We search 10 crystals that contain iron for a transverse speed of sound of 2.6 km/s, allowing a tolerance of 0.1 km/s. Each candidate is treated individually with MACE 0.3.16 at the MACE-MPA-0 level. The volume per atom of each candidate, known from earlier calculations, is listed below.

| candidate | volume per atom (Å³) |
|---|---|
| Mn2CdFe4Ge (R-3m) | 12.84 |
| FeCo2Ni4Pd (P-4m2) | 11.71 |
| Fe12PdPt3 (I4/mmm) | 13.06 |
| ScTiFe2O6 (R3) | 11.27 |
| FeNi2TeO6 (R3) | 11.13 |
| Fe3Mo3Sn2 (R-3m) | 14.90 |
| TiFe2C (Heusler) | 9.43 |
| FeCuSe2 (P3m1) | 21.42 |
| FeCo4Ni3 (P-4m2) | 11.08 |
| Fe6NiPt (P4/mmm) | 12.46 |

Earlier results for crystals that contain iron show that those with a larger volume per atom mostly have a lower transverse speed of sound. This tendency guides the choice of candidates.

For the first candidate, FeCo2Ni4Pd, the calculation yields 3.2 km/s. This result is too high, so a crystal with a larger volume per atom is chosen next: Fe3Mo3Sn2, with a volume per atom of 14.90 Å³. It gives 1.7 km/s. A straight line through the last two results places the target at a volume per atom of about 12.99 Å³. Among the remaining candidates, Fe12PdPt3 (13.06 Å³) comes closest and gives 2.0 km/s. The value lies below the target. The next candidate, Fe6NiPt, has a smaller volume per atom of 12.46 Å³ and gives 2.6 km/s. With this result, the desired crystal has been found after four runs in total.